This part of the data set records a search for the shear strain between [11-20] and [1-100] that brings the mean nearest-neighbour distance of Sb2TeSe2 (R3m) to 2.8914 Å, to within 0.0006 Å, using calculations with r2SCAN+D3(BJ) in VASP. Because runs are possible only at 0, +0.75, +1.5 and +2.25 %, any setting outside this list lies beyond what the data set can address.

The first run, at +0.75 %, gives 2.8996 Å. Being too high, this first value calls for a second run to find the direction. At 0 % the result is 2.9035 Å.

A straight line through the last two runs reaches the target at about +2.33 %. The nearest available setting is +2.25 %, and the run there gives 2.8915 Å. With this the search was complete, since the result is within the tolerance.